### The pressure that gives ScIn2AsP2 (P-6m2) a chosen density

This entry finds the pressure at which the density of ScIn2AsP2 (P-6m2) reaches 4.2 g/cm³, within 0.1 g/cm³. Calculations with PBE+D3(BJ) in VASP supply each value. Runs are possible at 0, 1.5, 3 and 4.5 GPa only.

At 3 GPa, the first calculation gives 4.5 g/cm³. The value so far is too high. Since pressure raises the density, the search moves to 0 GPa, which gives 4.2 g/cm³. With this result inside the tolerance, the search concludes after two runs.